We look for the crystal among 11 films that contain oxygen whose ionisation energy is 5.647 eV, within 0.100 eV, and calculate the ionisation energy of one candidate at a time with PBE in SIESTA 5.4.2.

Earlier calculations give the band gap of each candidate, as the table below lists.

```
candidate       crystal structure    film  band gap (eV)
ZrSiO4(110)              I4_1/amd   4.7 Å            3.8
GeSnO4(010)                  Cmmm  10.0 Å            0.8
SiO2(0001)                 P3_121  12.7 Å            3.7
LiNbO3(10-11)                 R-3  13.0 Å            3.6
AlGaO3(100)                  C2/m  11.8 Å            2.9
ZrHfO4(001)                  P2_1  15.8 Å            3.3
In2Si2O7(110)                C2/m   5.2 Å            1.7
Mg2ZnO3(001)                 Immm  13.6 Å            1.5
GaInO3(100)                  C2/m  19.4 Å            1.4
Sc2BiBrO4(101)             P4/mmm   3.6 Å            2.3
Ta2O5(010)                   Pmmn   6.6 Å            1.8
```

Among films that contain oxygen, a larger band gap mostly goes with a higher ionisation energy, as earlier results show. The search uses this to pick candidates.

The first candidate is SiO2(0001), and its ionisation energy is 8.389 eV. That is too high, so the next candidate has a smaller band gap: Mg2ZnO3(001), at 1.5 eV. It gives 4.113 eV. The last two results, joined by a straight line, reach the target at a band gap of about 2.3 eV. Next comes Sc2BiBrO4(101), the closest left at 2.3 eV, which gives 5.704 eV. This crystal is the one the search looks for, so the search ends.